**Search over pressure for a target lattice parameter a of ZnO (zinc blende)**

At which pressure does the lattice parameter a of ZnO (zinc blende) reach 4.478 Å, within 0.004 Å? Tersoff calculations in LAMMPS are used to find out. No settings other than 0, 2, 4 and 8 GPa can be run.

Starting from 0 GPa gives 4.552 Å.

Because pressure usually shortens the lattice parameters, a value that is too high points to 4 GPa as the next setting. That run gives 4.513 Å.

A straight line through the last two runs reaches the target at about 7.6 GPa. The nearest available setting is 8 GPa, which gives 4.478 Å.

The tolerance is met, and the search concludes.